Identification of a crystal with a specified electron affinity among films that contain manganese

An electron affinity of 4.555 eV, within 0.030 eV, is to be found among 10 films that contain manganese. Calculations with PBE in GPAW are carried out for one candidate at a time.

Earlier calculations provide the mean nearest-neighbour distance for every candidate. These values are collected in the following table.

```
candidate       crystal structure                     film  mean nearest-neighbour distance (Å)
KMnS2(001)                   C2/c                    4.9 Å                                 2.44
Mn2HgS3(100)                 Imm2                    8.1 Å                                 2.39
MnZnSO(11-20)                P3m1                    7.3 Å                                 2.04
NaMnF4(001)                P2_1/c                    5.6 Å                                 1.92
RbMnBr3(10-10)           P6_3/mmc                   19.8 Å                                 2.89
LiMnS2(11-20)                R-3m                    7.0 Å                                 2.38
MnCdTe2(100)               Pmn2_1                    4.6 Å                                 2.70
MnCdPI(11-20)                P3m1                    3.9 Å                                 2.58
Sr3Mn2O5(001)                   –  13 Å, Mn at the surface                                 2.30
MgMnS2(010)                    Cm                    5.5 Å                                 2.40
```

Among films that contain manganese, earlier results indicate that the electron affinity is mostly smaller where the mean nearest-neighbour distance is larger. The candidates are selected with this in mind. A value of 3.968 eV results for MnCdTe2(100), the first candidate. A crystal with a smaller mean nearest-neighbour distance is needed because the last value is too low. The choice falls on Sr3Mn2O5(001) (mean nearest-neighbour distance 2.30 Å), which gives 4.463 eV. Since the value falls short of the target, a candidate with a smaller mean nearest-neighbour distance is chosen, namely MnZnSO(11-20) (2.04 Å). The calculation yields 3.787 eV. The result for MnZnSO(11-20) moved away from the target, contrary to the rule of thumb, so the mean nearest-neighbour distance evidently does not account for everything. The search is continued. To raise the result, a crystal with a smaller mean nearest-neighbour distance is required, and NaMnF4(001), with 1.92 Å, is selected. It gives 4.546 eV. With this, the crystal that was sought has been found.